### Selection from crystals that contain oxygen by band gap

Which of 10 crystals that contain oxygen has a band gap of 2.20 eV, within 0.10 eV? The band gap is calculated with SCAN+rVV10 in VASP, one candidate at a time.

Values of formation energy for all candidates are available from previous calculations:

| candidate | structure | formation energy (eV/atom) |
|---|---|---|
| IrRuO4 | Cmmm | −1.144 |
| LaVO4 | I4_1/amd | −3.392 |
| Ca2TiPtO6 | I4/m | −2.709 |
| NaNbO3 | P4mm | −2.823 |
| Ba4CaO5 | I4/m | −2.919 |
| RuO2 | rutile | −1.295 |
| CsNbO3 | P4mm | −2.789 |
| BiFeO3 | R3c | −1.505 |
| Ba4SrO5 | I4/m | −2.913 |
| Mg2SiGeO6 | C2/m | −2.640 |

Among crystals that contain oxygen, those with a higher formation energy have mostly had a smaller band gap in earlier results, and the search uses this as a guide.

The search starts with Ba4SrO5, which gives 2.43 eV. This is above the target, so the next candidate has a higher formation energy: CsNbO3, with a formation energy of −2.789 eV/atom. It gives 2.05 eV. With the result too low, the search turns to a lower formation energy. NaNbO3, with −2.823 eV/atom, gives 2.17 eV. This matches the target within the tolerance, so this crystal is the one sought.